Among 14 point defects in crystals that contain selenium, which one reaches a change in volume per atom of −1.591 % within 0.200 %? PBE+D3(BJ) calculations in VASP 6.6.1 test one candidate at a time. From earlier calculations, the candidates have the following values of distance to the site's neighbours:

```
candidate  crystal structure                      defect  mean distance to neighbours (Å)
Sn4SeS7                   Pm  Bi-doped, cell of 24 atoms                           2.7323
WMoSe4                 P-3m1  Bi-doped, cell of 36 atoms                           2.8810
NbWSe2S2                P3m1  Bi-doped, cell of 24 atoms                           2.7237
HfSeS                   P3m1   N-doped, cell of 27 atoms                           2.0440
Ga7InSe8                  Pm                    12.5% Cl                           2.7955
SiSeS                   P3m1  Sb-doped, cell of 27 atoms                           2.6059
Hf2SeS3                 P3m1  Sb-doped, cell of 24 atoms                           2.9244
TiSnSe2S2               P3m1  In-doped, cell of 24 atoms                           2.5937
InSe                     R3m  As-doped, cell of 28 atoms                           2.6188
Hf4TeSe7                  Pm                    14.3% Bi                           3.0476
Sb4Te3Se3                 Pm                    8.33% Cl                           2.9453
In2SeS                 P-6m2                    6.25% Cd                           2.6122
TeSe5                     C2   I-doped, cell of 24 atoms                           2.8430
NbWMo2Se8               P3m1                      25% Al                           2.5074
```

Among point defects in crystals that contain selenium, a larger distance to the site's neighbours has mostly gone with a larger change in volume per atom in earlier results, and the search uses this as a guide.

1. For the first candidate, NbWMo2Se8 with 25% Al, the change in volume per atom comes out as 0.976 %.
2. Since the value lies above the target, N-doped HfSeS is chosen next for its smaller distance to the site's neighbours of 2.0440 Å. It yields −1.671 %.

The result lies within the tolerance, so this crystal is the one sought. The search took two runs.